## TiAl (P4/mmm) with the strain along [110] under uniaxial stress varied to match a required product of resistivity and mean free path

We wanted to find the strain along [110] under uniaxial stress at which the product of resistivity and mean free path of TiAl (P4/mmm) came to 8.51 ×10⁻¹⁶ Ω m², within 0.03 ×10⁻¹⁶ Ω m², and answered this with PBEsol calculations in GPAW. Runs could be carried out only at -2.4, -1.6, -0.8 and 0 %, so the search was restricted to these settings.

A first run was made at 0 %. It gave 8.62 ×10⁻¹⁶ Ω m².

With the first run at the end of the available range and its result too high, every remaining candidate lay on one side. We took -0.8 % next and obtained 8.58 ×10⁻¹⁶ Ω m².

Drawing a straight line through the last two results, we estimated the target at about -2.20 %. We ran at -2.4 %, the nearest available setting, and obtained 8.26 ×10⁻¹⁶ Ω m².

Since the results at -2.4 % and -0.8 % bracketed the target, we tried -1.6 %, which lies between them, and obtained 8.42 ×10⁻¹⁶ Ω m².

The runs for -1.6 % and -0.8 %, neighbours among the available settings, lay on either side of 8.51 ×10⁻¹⁶ Ω m². Both were outside the tolerance, so no setting was found. The nearer result was 8.58 ×10⁻¹⁶ Ω m² for -0.8 %. Along a straight line between the two results, the target would have been reached at about -1.15 %.